### Search for a target bulk modulus among crystals of space group P-3m1

To identify which of 11 crystals of space group P-3m1 has a bulk modulus of 263 GPa within 7 GPa, we compute the bulk modulus of individual candidates sequentially with SevenNet-0 in SevenNet.

Previously calculated values of the volume per atom are available for all candidates and are reported in the table that follows.

```
candidate,volume per atom (Å³)
Ti2NbN3,10.1
LaSc2TiO6,13.5
MnCr2As3,16.1
VMnSb2,20.4
HfTi2C3,11.1
AlCoRh2,13.1
CoNiP2,12.0
Co2Rh,12.1
Mg4ZnCdO6,10.4
Ba2SrTi3O9,12.9
Mn3Co2Ni,12.4
```

Within crystals of space group P-3m1, a larger volume per atom has mostly been found together with a lower bulk modulus in previous results, and this observation informs which candidate is examined next.

The first candidate is LaSc2TiO6, with a calculated bulk modulus of 140 GPa.

The result being too low, the search proceeds to Ti2NbN3, whose volume per atom of 10.1 Å³ is smaller. It returns 263 GPa.

With this result, the desired crystal has been found after two runs in total.